The share of Ta replaced by Hf at which the lattice parameter c of Ta2AsP (Imm2) attains 11.62 Å, within 0.01 Å, was located by means of PBE calculations in the unnamed code. Runs are available at 0, 5.56, 10 and 25 % and at no other settings.

We began at 0 %, which yielded 11.59 Å.
The result at the limiting setting was too low, which left a single direction open for the search. The value obtained with 5.56 % was 11.62 Å.
The result is within the tolerance, and no further runs were needed. In total the search took two runs.